# Candidate search for a given Young's modulus among crystals that contain nickel

Among 10 crystals that contain nickel, one with a Young's modulus of 59 GPa ± 4 GPa is sought. Each candidate is calculated in turn, using PET-OMat-S in UPET. Earlier calculations give the following values of volume per atom for the candidates.

| candidate | volume per atom (Å³) |
|---|---|
| ScNiSb (half-Heusler) | 18.9 |
| Al3GaNi4 (P4/mmm) | 12.1 |
| NiPdSi2 (Pmn2_1) | 13.6 |
| NiPdTe2Se2 (P2) | 22.0 |
| Ni2Cu2Rh (I4/mmm) | 11.9 |
| NiPtRu2 (P3m1) | 13.6 |
| ZrMnNi2 (Amm2) | 14.7 |
| Al2NiCu (P2/m) | 13.0 |
| ThNi (Pnma) | 21.5 |
| BaAl9FeNi (P-6m2) | 18.2 |

For crystals that contain nickel, earlier results indicate that Young's moduli mostly fall as volumes per atom rise. Candidates are chosen accordingly.

Starting with NiPdSi2, the calculation gives 148 GPa.

Too high. Next is ScNiSb, with the larger volume per atom of 18.9 Å³, giving 168 GPa.

The value for ScNiSb departs from the target, against expectation from volume per atom. Other factors matter. The search continues. A candidate with a larger volume per atom should bring the value down. The next one is NiPdTe2Se2, whose volume per atom is 22.0 Å³, and it gives 58 GPa.

With a target of 59 GPa, this crystal meets the criterion, and no further crystals are needed.